### Finding a given ionisation energy among films that contain aluminium

The question is which of 8 films that contain aluminium has an ionisation energy of 5.78 eV, within 0.02 eV. The ionisation energy is calculated with r2SCAN+D3(BJ) in GPAW 26.7.0, one candidate at a time. Structural relaxation was done separately, with r2SCAN, prior to the calculations reported here.

Earlier calculations give the band gap of each candidate, as listed in the table below.

```
candidate,crystal structure,film,band gap (eV)
AlIn2As3(100),I-4m2,10.5 Å,1.090
AlP(10-10),wurtzite,10.0 Å,2.190
Al3As2P(11-20),P3m1,7.9 Å,1.589
AlGa2As2P(010),Imm2,7.9 Å,1.414
AlGaInP3(010),Cm,5.9 Å,0.911
AlGa2SbAs2(100),I-4m2,8.2 Å,1.046
AlGaPN(11-20),P3m1,8.7 Å,1.099
AlGa4As5(010),Cm,8.1 Å,1.369
```

Among films that contain aluminium, a larger band gap has generally gone together with a higher ionisation energy in earlier results, which helps to decide which candidate to try.

Starting with AlGa2SbAs2(100), the calculation gives 5.02 eV. The value is too low, which points to a larger band gap. The next choice, AlP(10-10) at 2.190 eV, yields 5.93 eV. Since the result lies above the target, the next candidate should have a smaller band gap. The crystal Al3As2P(11-20), with 1.589 eV, gives 5.77 eV. This result lies within the tolerance, and the crystal is the one sought.